At which share of Sb replaced by As does the formation energy of BiSb3Te5Se (Cm) reach −0.1951 eV/atom, within 0.0070 eV/atom? This is answered by calculations with PET-MAD-S 1.6+D3(BJ) in UPET. Calculations are available only at the following settings: 0, 33.3, 66.7 and 100 %.

The first run, at 100 %, gives −0.0610 eV/atom.

The value obtained at the extreme setting used first is too high. This leaves only the settings on one side to be examined, beginning with 33.3 %, for which the calculation gives −0.1373 eV/atom.

The direction was right and the step too short, so 0 % is tried next and yields −0.1981 eV/atom.

The result lies close enough to the target of −0.1951 eV/atom, and the search stops after three runs.